This memo tracks a search on As4Se3S3 (single layer). The biaxial strain in its plane is varied until the mean nearest-neighbour distance is 2.4272 Å within 0.0007 Å. All runs use PET-OMat-S in UPET 0.3.1. The calculations cover -1, 0, +1 and +2 %. No other settings are available.

At -1 %, the first calculation gives 2.4131 Å.

The value so far is too low. Since stretching a crystal usually moves its atoms apart, the next setting is 0 %. It gives 2.4192 Å.

The last two points, joined by a straight line, hit the target near +1.3 %. Next run: +1 %. Result: 2.4239 Å.

A straight line through the last two runs reaches the target at about +1.7 %. The nearest available setting is +2 %. It gives 2.4267 Å.

This is within the tolerance. The search ends after four runs.